### The band gap of crystals of three elements: a screening study

The task is to find, among 8 crystals of three elements, a crystal with a band gap of 3.019 eV, within 0.070 eV. Candidates are calculated one at a time with GLLB-SC in GPAW. Prior to these calculations, the structures were relaxed with r2SCAN+D3(BJ). The mean atomic mass of each candidate is already known and is listed below.

| candidate | structure | mean atomic mass (u) |
|---|---|---|
| BiSbTe3 | C2/m | 142.7 |
| SbTeI | P2_1/c | 125.4 |
| Bi3SbS6 | Cm | 94.1 |
| GaInSe2 | P-6m2 | 85.6 |
| NbS2Br2 | P-1 | 63.4 |
| SnSeS | C2/m | 76.6 |
| AgNO2 | Imm2 | 38.5 |
| Zn3CdCl8 | R-3m | 49.3 |

As a guide, earlier data on crystals of three elements show that the band gap is mostly smaller for those whose mean atomic mass is higher.

The first candidate is Zn3CdCl8, with a calculated band gap of 6.510 eV. Since the value exceeds the target, a crystal with a higher mean atomic mass is chosen next. This is BiSbTe3, at 142.7 u, which gives 0.594 eV. A straight line through the last two results puts the target at a mean atomic mass of about 104.4 u. Of the remaining candidates, Bi3SbS6 comes nearest (94.1 u) and gives 1.836 eV. This is below the target, so the next candidate has a lower mean atomic mass: NbS2Br2, with a mean atomic mass of 63.4 u. It gives 2.524 eV. Outcome of the screening: no match. Expected range of mean atomic mass, from the results and the search rule: 49.3 u to 63.4 u. Untried candidates in that range: none. Closest computed value: 2.524 eV, for NbS2Br2.